## Search for a target formation energy among crystals that contain lanthanum

Using r2SCAN in VASP 6.6.1, the formation energy of 12 crystals that contain lanthanum is calculated one candidate at a time until one lies within 0.100 eV/atom of −1.596 eV/atom. Earlier calculations give the mean nearest-neighbour distance for every candidate, as shown in the following table.

```
candidate     structure  mean nearest-neighbour distance (Å)
LaScCu2Te2O2       P4mm                                2.427
Cs2NaLaBr6        Fm-3m                                3.125
LaAsTe             Pnma                                3.008
LaSi               Pnma                                2.834
LaHf2TaO8           I-4                                2.006
LaHfNO2            Pmma                                2.149
LaMgGe           I4_1md                                2.860
La2HfTe2N2        P-6m2                                2.585
La2Sc2N3F3           Pm                                2.211
Ba2LaNbCu2O8     P4/mmm                                2.145
LaAuS2             Pnnm                                2.465
LaLuSc2O6        P4/mmm                                2.163
```

Earlier results for crystals that contain lanthanum show that those with a larger mean nearest-neighbour distance mostly have a higher formation energy. This trend guides the choice of candidates.

Starting with La2Sc2N3F3, the result is −2.749 eV/atom. Being below the target, this calls for a larger mean nearest-neighbour distance. La2HfTe2N2, at 2.585 Å, gives −1.209 eV/atom. Joining the last two results by a straight line gives about 2.491 Å as the mean nearest-neighbour distance for the target. LaAuS2, with 2.465 Å, is nearest among those left and gives −1.621 eV/atom. This crystal satisfies the tolerance and is the one looked for, and the search concludes after three runs.